The band gap of MoO3 (single layer) as a function of biaxial strain in its plane

The question is at which biaxial strain in its plane the band gap of MoO3 (single layer) reaches 1.889 eV, within 0.020 eV. Calculations with PBEsol in VASP answer it. Calculations are available only at 0, +0.75, +1.5 and +2.25 %, so the answer must be chosen from these settings.

Starting at 0 % gives 1.647 eV. A value below the target at the extreme first setting leaves only the settings on one side. Of these, +1.5 % comes next and yields 1.880 eV. With this result inside the tolerance, the search stops.